Volume per atom among crystals that contain gallium

Among 14 crystals that contain gallium, which one has a volume per atom of 27.2 Å³, within 0.6 Å³? Calculations with PET-OMat-S+D3(BJ) in UPET check one candidate at a time. The mean atomic mass of each candidate is already known:

```json
[
  {"candidate": "AlGaInSb3", "structure": "P3m1", "mean atomic mass (u)": 96.13},
  {"candidate": "Al3Ga2InAs6", "structure": "Cm", "mean atomic mass (u)": 65.40},
  {"candidate": "Ga2TeSe", "structure": "P-3m1", "mean atomic mass (u)": 86.50},
  {"candidate": "GaAlAs2", "structure": "R3m", "mean atomic mass (u)": 61.64},
  {"candidate": "Ga4InAs2P3", "structure": "P1", "mean atomic mass (u)": 63.65},
  {"candidate": "Ga2In2Sb2AsP", "structure": "Pm", "mean atomic mass (u)": 89.81},
  {"candidate": "Ga3TlGe4Te4", "structure": "Cm", "mean atomic mass (u)": 101.21},
  {"candidate": "GaAlAs2", "structure": "P-4m2", "mean atomic mass (u)": 61.64},
  {"candidate": "GaInO3", "structure": "Cm", "mean atomic mass (u)": 46.51},
  {"candidate": "Ga2BAs3", "structure": "P3m1", "mean atomic mass (u)": 62.50},
  {"candidate": "GaInS2", "structure": "P6_3mc", "mean atomic mass (u)": 62.17},
  {"candidate": "Ga3AlAs4", "structure": "I-42m", "mean atomic mass (u)": 66.98},
  {"candidate": "Ga5As2P3", "structure": "R3m", "mean atomic mass (u)": 59.14},
  {"candidate": "GaInCu2O4", "structure": "P-3m1", "mean atomic mass (u)": 46.95}
]
```

Earlier results for crystals that contain gallium show that a higher mean atomic mass mostly goes with a larger volume per atom. We use this to choose.

First candidate: Ga3AlAs4. Result: 22.9 Å³. That is too low. So a crystal with a higher mean atomic mass is next: Ga2TeSe, with 86.50 u. It gives 27.3 Å³. So this is the crystal we wanted. It meets 27.2 Å³.